### Selection of a crystal by band gap from crystals with the wurtzite structure

We screen 14 crystals with the wurtzite structure for a band gap of 0.45 eV, within 0.10 eV, calculating one candidate after another with PW91 in FLEUR. The crystal structures were relaxed beforehand with PBE. The candidates, with their known mean atomic mass:

| candidate | mean atomic mass (u) |
|---|---|
| InBi | 162 |
| ZnS | 49 |
| AlN | 20 |
| BP | 21 |
| InP | 73 |
| SnC | 65 |
| WC | 98 |
| MgS | 28 |
| GeSn | 96 |
| InSb | 118 |
| SiGe | 50 |
| CdSb | 117 |
| GaN | 42 |
| AlSb | 74 |

The choice is guided by earlier results for crystals with the wurtzite structure: where the mean atomic mass is higher, the band gap is mostly smaller.

1. First, GeSn is calculated: 0.00 eV.
2. The value is below the target. A candidate with a lower mean atomic mass, InP at 73 u, gives 0.45 eV.

The result meets the target of 0.45 eV within tolerance, and the search ends with this crystal after two runs.